Which of 13 crystals that contain silicon has a mean nearest-neighbour distance of 2.499 Å, within 0.030 Å, is settled here by calculating the candidates one after another with PBE in CP2K. Already known for all candidates, the mean atomic mass is collected in the table below.

| candidate | structure | mean atomic mass (u) |
|---|---|---|
| CoPd2Si6 | P-3m1 | 48.92 |
| Si2Ge3Pb | Imm2 | 80.21 |
| HfSi5Ge3C3 | P3m1 | 47.74 |
| Ti3NbSi4 | Pmmm | 43.61 |
| LaNi2SiGe | Fmm2 | 71.40 |
| TiPtSi2 | Pmn2_1 | 74.78 |
| SnSiO4 | C222_1 | 35.13 |
| Si5GeSnC5 | Cm | 32.65 |
| CeYCo4Si4 | C2/m | 57.71 |
| HfSiGe2N4O2 | P1 | 43.99 |
| NiPdSiGe | P4mm | 66.46 |
| MgSiN2 | Pna2_1 | 20.10 |
| Si4Ge2SnC3 | P3m1 | 41.23 |

For crystals that contain silicon, earlier results indicate that a higher mean atomic mass usually comes with a larger mean nearest-neighbour distance. The search uses this as a guide.

Starting with CeYCo4Si4, the calculation gives 2.428 Å.

With the value too low, NiPdSiGe follows, having a higher mean atomic mass of 66.46 u. It gives 2.393 Å.

The result for NiPdSiGe moved away from the target, against the rule of thumb, so mean atomic mass is not all that counts. The search continues. To bring the value up, the next candidate is TiPtSi2, whose mean atomic mass is higher at 74.78 u. The result is 2.562 Å.

Linear estimation from the last two results gives a mean atomic mass of about 71.68 u. Of the remaining crystals, LaNi2SiGe, at 71.40 u, lies nearest, and it yields 2.525 Å.

Here the tolerance is met, and this crystal is the one that was looked for.